This brief seeks the biaxial strain in the (010) plane that brings the density of ZrHf2TiO8 (Cm) to 6.71 g/cm³ within 0.01 g/cm³, using r2SCAN in VASP. No settings other than -3, -2, -1 and 0 % are available for calculation.

The search starts at 0 %, which gives 6.45 g/cm³. So far the value is too low. It is known that stretching a crystal usually lowers its density. Accordingly, -2 % is tried next and gives 6.62 g/cm³. Drawing a straight line through the last two results gives about -3.1 %, so the next run is at -3 %, the nearest setting. It gives 6.71 g/cm³. That meets the target of 6.71 g/cm³ within the tolerance, and the search stops after three runs.